Target: a distance to the site's neighbours of 2.544 Å for TiMnP2 (P-3m1), within 0.007 Å. Setting varied: share of P replaced by Se. Method: PBE in the unnamed plane-wave code. Values are available at 0, 5.56, 12.5 and 25 %. Other settings have no entries.

The first run, at 5.56 %, gives 2.530 Å. Too low. A single run gives no direction, so we try 12.5 %. The result is 2.548 Å. This is close enough to 2.544 Å. The search is complete.